# A search among crystals that contain gallium for a given band gap: progress report

The question is which of 14 crystals that contain gallium has a band gap of 2.0 eV, within 0.1 eV. We calculate the band gap with revPBE+D3 in SIESTA, one candidate at a time. Below are the values of volume per atom for all candidates, as obtained in earlier calculations.

```
candidate,volume per atom (Å³)
Ga4SbP3 (P-43m),22.87
GaIn2As3 (I-4m2),27.46
Ga2O3 (C2/m),10.92
GaAlN2 (R-3m),8.95
GaIn3As4 (P-43m),27.91
GaIn3Sb4 (P-43m),34.36
AlGaO3 (R3c),9.29
Ga7As2P5 (R3m),21.65
AlGa3O6 (Cm),10.48
AlGaO3 (C2/m),10.05
GaIn2Sb3 (I-4m2),33.86
GaS (P-6m2),22.03
Ga4GeO8 (C2/m),11.35
GaSe (P-6m2),25.58
```

For crystals that contain gallium, previous results suggest that the volume per atom and the band gap tend to move in opposite directions: a larger volume per atom mostly means a smaller band gap. The search makes use of this.

A first run for AlGaO3 (R3c) yields 3.7 eV. Too high. We therefore moved to a larger volume per atom and took GaS, with 22.03 Å³. It yields 1.5 eV. The last two results define a straight line that reaches the target at a volume per atom of about 19.13 Å³. Among those left, Ga7As2P5 is closest (21.65 Å³), and its result is 1.2 eV. Against the rule of thumb, Ga7As2P5 takes us further from the target. Clearly the volume per atom is not the only factor. Since the value is too low, we picked Ga4GeO8, which has a smaller volume per atom of 11.35 Å³. The result is 2.0 eV. This is within the tolerance, so this crystal is the one sought.